We search 8 crystals that contain tellurium for a band gap of 2.36 eV. The tolerance is 0.06 eV. Candidates are calculated one at a time with HISS+SOC in the unnamed code. These calculations use structures that were relaxed with r2SCAN.

Each candidate's mean atomic mass is known in advance, as follows:

| candidate | mean atomic mass (u) |
|---|---|
| HgPbTeSe (Pmm2) | 153.6 |
| ZnTe (wurtzite) | 96.5 |
| ZnCd2Te3 (P3m1) | 112.2 |
| CdTe (wurtzite) | 120.0 |
| MgZn2Te3 (Cmc2_1) | 89.6 |
| Cu2HgGeTeSeS2 (Cm) | 83.9 |
| ZnCd2Te3 (Cmc2_1) | 112.2 |
| Mg3Be2CdTe6 (Cm) | 80.7 |

For crystals that contain tellurium, mean atomic mass and band gap tend to move in opposite directions. A higher mean atomic mass mostly means a smaller band gap. This trend steers the search. The first candidate is ZnCd2Te3 (Cmc2_1). Its band gap comes out as 1.78 eV. The result is too low. ZnTe has a lower mean atomic mass, namely 96.5 u. It comes out at 2.32 eV. That crystal meets the target of 2.36 eV. The search ends after two runs.